# Choice of biaxial strain in the (001) plane for a target density in Si6Ge5Sn5 (Cm)

For Si6Ge5Sn5 (Cm), the density is to be brought to 4.395 g/cm³, within 0.007 g/cm³, by choice of biaxial strain in the (001) plane. Each run is a calculation with PET-OMat-S in UPET 0.3.1. The calculations are restricted to the settings 0, +0.75, +1.5 and +2.25 %.

At 0 %, the first run yields 4.490 g/cm³. The current result is too high. It is known that stretching a crystal usually lowers its density. The search therefore moves to +0.75 %, which yields 4.444 g/cm³. A line through the last two points meets the target at about +1.55 %. The run at +1.5 %, the nearest setting, yields 4.398 g/cm³. The deviation from the target 4.395 g/cm³ is within the tolerance. The search ends here.